For TaSeS (single layer) I look for the biaxial strain in its plane that brings the mean nearest-neighbour distance to 2.515 Å within 0.002 Å. The runs are r2SCAN calculations done in GPAW 26.7.0. Calculations can be done at 0, +1, +2 and +4 % and at no other settings.

A first calculation at +4 % yields 2.552 Å. I next try +1 %, because the current value is too high and stretching a crystal usually moves its atoms apart. The run gives 2.524 Å. From the last two runs, a straight line points to about 0.0 %. At 0 %, the nearest available setting, the result is 2.515 Å. The result falls inside the tolerance, and I stop the search at this point.